What biaxial strain in the (0001) plane gives MoSe2 (P6_3/mmc) the volume per atom we are after

To find the biaxial strain in the (0001) plane at which MoSe2 (P6_3/mmc) has a volume per atom of 19.264 Å³ (within 0.030 Å³), I did a series of LDA runs with CP2K. We can run at -2.25, -1.5, -0.75 and 0 %, but not at anything in between or beyond those.

At 0 %, the starting point, the result was 19.679 Å³. Because stretching a crystal usually gives it more volume, a value that is too high tells you which side of the range to search. I therefore went to −0.75 % and got 19.464 Å³.

Drawing a straight line through the last two results gives about −1.45 % for the target. The closest setting I could use was −1.5 %, and there the result was 19.251 Å³. That falls within the tolerance, so no further runs were needed.